Target: a minimum direct gap of 0.919 eV, give or take 0.060 eV. Candidates: 9 films with (110) faces that contain sulfur. Method: PBEsol in GPAW, one crystal per run.

Known mean nearest-neighbour distances of the candidates, from earlier calculations:

| candidate | crystal structure | film | mean nearest-neighbour distance (Å) |
|---|---|---|---|
| Pb2TeS(110) | P4/mmm | 6.3 Å | 2.83 |
| SnS2(110) | I-42d | 11.7 Å | 2.36 |
| LiGaS2(110) | Pna2_1 | 10.1 Å | 2.27 |
| AlCuS2(110) | I-42d | 7.4 Å | 2.22 |
| ZnS(110) | zinc blende | 15.2 Å | 2.29 |
| SnSeS(110) | I4_1md | 10.6 Å | 2.57 |
| KInS2(110) | I-42d | 10.1 Å | 2.58 |
| SnS(110) | rock salt | 8.1 Å | 2.63 |
| CdS(110) | zinc blende | 12.4 Å | 2.48 |

For films with (110) faces that contain sulfur, earlier results point one way: a larger mean nearest-neighbour distance mostly comes with a smaller minimum direct gap. The choice of candidate follows this. KInS2(110) first. Its minimum direct gap is 2.169 eV. Too high, so we go to a larger mean nearest-neighbour distance: Pb2TeS(110) (2.83 Å), which gives 0.788 eV. Since that is too low, we pick a crystal with a smaller mean nearest-neighbour distance, namely SnS(110) at 2.63 Å. It gives 0.903 eV. That fits, so the search stops with this crystal after three runs.